For Si5Ge3 (P-43m), the aim is a volume per atom of 14.866 Å³, within 0.400 Å³, and the share of Ge replaced by C needed for it is sought through calculations with PBEsol in VASP 6.6.1. Runs could be performed at 0, 33.3, 66.7 and 100 % and at no other settings.

The search begins at 33.3 %, which gives 17.664 Å³. The value exceeds the target, and with only one run the direction is unknown. A second run at 100 % gives 12.484 Å³. The last two runs, joined by a straight line, point to about 69 %. The closest available setting, 66.7 %, gives 14.727 Å³. Since this is within the tolerance of the target value, the search was complete after three runs.

Listed below, in order of execution, are all the runs discussed so far.

```json
[
  {"share replaced (%)": 33.3, "volume per atom (Å³)": 17.664},
  {"share replaced (%)": 100, "volume per atom (Å³)": 12.484},
  {"share replaced (%)": 66.7, "volume per atom (Å³)": 14.727}
]
```